TaNbN2 (P-6m2): finding the biaxial strain in the (0001) plane that gives a wanted volume per atom

This entry tracks a search for the biaxial strain in the (0001) plane that brings the volume per atom of TaNbN2 (P-6m2) to 11.01 Å³, within 0.03 Å³, using PBE calculations in GPAW. Bear in mind that we can only look at -2, -1, 0, +1 and +2 %, since those are the settings for which runs can be done here.

At 0 %, the starting point, the result is 10.70 Å³. The value so far is too low. Since stretching a crystal usually gives it more volume, the next setting to try is +2 %, which gives 11.02 Å³. That meets the target within the tolerance, which ends the search after two runs. To hit 11.01 Å³ exactly, interpolation between the runs suggests a setting of about +1.94 %.